At which biaxial strain in the (001) plane does the in-plane stress of TiNiSi2 (P4/mmm) come to 2.4 GPa, within 0.6 GPa? We answer this with PBEsol calculations in VASP 6.6.1. Only the settings -2, -1, +1 and +2 % are available for runs.

We start at -2 % and obtain -6.3 GPa.

It is known that more stretching needs more tensile stress. With the value too low, the next setting is +1 %, and it gives 2.8 GPa.

The target, 2.4 GPa, is met within tolerance. Search complete.

An interpolation between the runs gives about +0.87 % for exactly 2.4 GPa.